Which of 15 crystals that contain cadmium has a maximum zone-centre phonon frequency without LO shift of 247.33 cm⁻¹, within 10.00 cm⁻¹? The maximum zone-centre phonon frequency without LO shift is calculated with PBE in VASP, one candidate at a time. The table below lists the volume per atom of every candidate, taken from earlier calculations.

| candidate | volume per atom (Å³) |
|---|---|
| Cd3Hg2Se2S3 (R3m) | 27.927 |
| CdO (zinc blende) | 17.116 |
| Mg3CdF8 (Pm-3m) | 11.271 |
| ZnCdHg2S4 (Cm) | 24.907 |
| CdHgSeS (R3m) | 28.388 |
| CaCdF4 (Pmmn) | 13.904 |
| MgCd2MoO6 (I4/m) | 11.895 |
| Cd2SeS (P6_3mc) | 27.929 |
| MgCdAg2 (Heusler) | 18.941 |
| Ti2Cd (I4/mmm) | 18.452 |
| RbCd2AsTe (I-4m2) | 38.573 |
| CdAu3 (Cu3Au type) | 18.573 |
| MgCd2Se2S (P-3m1) | 21.799 |
| ZnCdHgTe3 (P3m1) | 34.150 |
| CdO (wurtzite) | 17.077 |

For crystals that contain cadmium, the volume per atom and the maximum zone-centre phonon frequency without LO shift mostly move in opposite directions in earlier results, with a larger volume per atom going with a lower maximum zone-centre phonon frequency without LO shift. The choice below follows this. Starting with ZnCdHgTe3, the result is 169.25 cm⁻¹. Since the result is too low, we pick a crystal with a smaller volume per atom, namely Cd2SeS (27.929 Å³), and get 274.33 cm⁻¹. Taking a straight line through the last two points, the target falls at a volume per atom of about 29.527 Å³. Nearest among the rest is CdHgSeS at 28.388 Å³, giving 241.36 cm⁻¹. That is within the tolerance, so this crystal is the answer, found after three runs.